At which strain along [1-100] under uniaxial stress does the minimum direct gap of InSe (P6_3/mmc) reach 1.345 eV, within 0.010 eV? Calculations with HSE06+D3 in VASP answer this. At settings other than -1, 0, +1 and +2 %, no runs can be done.

The search begins at 0 %, with a result of 1.276 eV. Since the value is too low and a single run cannot tell the direction, −1 % is tried next, giving 1.344 eV. This falls within the tolerance, so the search for 1.345 eV ends with two runs.